The band gap of Cs2Tl2Br3Cl3 (Fmm2) is to reach 0.79 eV within 0.01 eV. The strain along [010] under uniaxial stress needed is found by calculations with r2SCAN in GPAW. Of all settings, only -1.6, -0.8, 0, +0.8 and +1.6 % can be used for runs.

First run at +1.6 % gives 0.95 eV. The first run used the extreme setting, and its value was too high, so only settings on one side remain. Next is 0 %, giving 0.86 eV. The last two runs, joined by a straight line, put the target near −1.24 %. At −1.6 %, the closest setting available: 0.72 eV. By a straight line through the last two runs, the target lies at about −0.80 %. Run at −0.8 %, the nearest available: 0.79 eV. This meets the target: 0.79 eV at −0.8 %, reached in four runs.